I searched for the biaxial strain in the (0001) plane that gave Cd4TeS3 (P3m1) a volume per atom of 26.3 Å³ within 0.1 Å³, calculating each setting with PBEsol in VASP 6.6.1. The calculations could only be run at -3.6, -2.4, -1.2 and 0 %.

I started at 0 %, which gave 27.0 Å³.

The result so far was too high, and stretching a crystal usually gives it more volume. That pointed to -2.4 % as the next setting, which gave 26.2 Å³.

The result was within the tolerance, which ended the search after two runs.

For exactly 26.3 Å³, interpolating between the runs gave a setting of about -2.10 %.